Calculations with PET-MAD-S 1.6 in UPET serve to find the strain along [0001] under uniaxial stress at which the uniaxial stress of CrSi2 (P6_422) equals -4.34 GPa within 0.80 GPa. Calculations are available only at -2.4, -1.2, +1.2 and +2.4 %.

Starting at +2.4 %, the result is 7.25 GPa.

Since more stretching needs more tensile stress and the present value is too high, +1.2 % is the natural next setting. It yields 3.68 GPa.

A linear estimate from the last two runs puts the target near -1.5 %. The closest setting available is -1.2 %, which gives -4.26 GPa.

This lies within the tolerance, and the search ends after three runs.